I tried to identify which of 15 crystals of space group I4_1/amd has a band gap matching 2.486 eV within 0.200 eV. For this I ran PBE calculations in FLEUR, one candidate at a time. The atomic positions and cell shapes come from a relaxation that I had done before with PBEsol. The candidates and their known mean atomic mass are given in the following table.

\begin{tabular}{lr}
\hline
candidate & mean atomic mass (u) \\
\hline
NaBiS2 & 74.02 \\
AuCl & 116.21 \\
TiSnO4 & 38.43 \\
WMoSi4 & 65.36 \\
HfSiO4 & 45.10 \\
NaMo2O4 & 39.84 \\
LiGdO2 & 49.05 \\
SrSi2 & 47.93 \\
ZrO2 & 41.07 \\
HgCl & 118.02 \\
AlAg & 67.43 \\
SnO2 & 50.24 \\
FeCo & 57.39 \\
MgZnO2 & 30.42 \\
Sb2Se & 107.50 \\
\hline
\end{tabular}

Earlier results for crystals of space group I4_1/amd show that those with a higher mean atomic mass mostly have a smaller band gap. I used this to guide my choice.

The search started with SrSi2, whose band gap turned out to be 0.000 eV. Since the result was below the target, I moved to a lower mean atomic mass and tried TiSnO4 (38.43 u), which gave 2.788 eV. The straight line through the two most recent results meets the target at a mean atomic mass of about 39.46 u. The nearest candidate still left was NaMo2O4 (39.84 u), which gave 0.000 eV. In the end, the search gave no crystal in the range I needed. My results and the search rule placed the wanted mean atomic mass between 38.43 u and 39.84 u, and none of the candidates still open to me has a value there. The nearest result I obtained belongs to TiSnO4, with 2.788 eV.